Here the biaxial strain in the (0001) plane serves as the setting to be tuned. The goal is a strain normal to the plane of -1.2 % for TiSnS4 (P3m1), within 0.1 %, as calculated with PBE+D3(BJ) in VASP. Only the settings -2, -1, +1 and +2 % are accessible in the calculations.

Starting at +1 %, the calculation returns -0.6 %. The value obtained so far was too high. It is known that a crystal that is stretched in a plane usually gets thinner across it. The next run therefore used +2 %, on the side this points to. It gave -1.2 %. The result meets the target of -1.2 % within the tolerance. No further run is needed, and the search ends after two runs.